This search goes through 13 crystals of space group Pm, one at a time, until one shows a volume per atom of 12.5 Å³ within 0.2 Å³. Method: PW91 in SIESTA.

The mean atomic mass is already known for every candidate and is listed below.

```
candidate    mean atomic mass (u)
ScAl2GaN4                      28
Co3NiSi3Ge                     49
Zr2Si3GeN8                     32
ZrTiSiGe                       60
HfTi3Si4                       54
Pt2Te3Se                      142
BaCaTi2O6                      37
KScHfSnO6                      48
Ni2Pt2Si3Ge                    83
TaNbV2O10                      38
TiCo2IrSi4                     59
Pd3PtSi2Ge2                    89
Ni2Ru2Si3Ge                    60
```

The choice follows earlier results for crystals of space group Pm: those with a higher mean atomic mass mostly have a larger volume per atom as well. The search begins with TiCo2IrSi4, whose volume per atom is 12.8 Å³. Since the value is too high, Co3NiSi3Ge is tried next for its lower mean atomic mass of 49 u. It gives 12.4 Å³. That matches the target of 12.5 Å³ within the tolerance. Search done after two runs.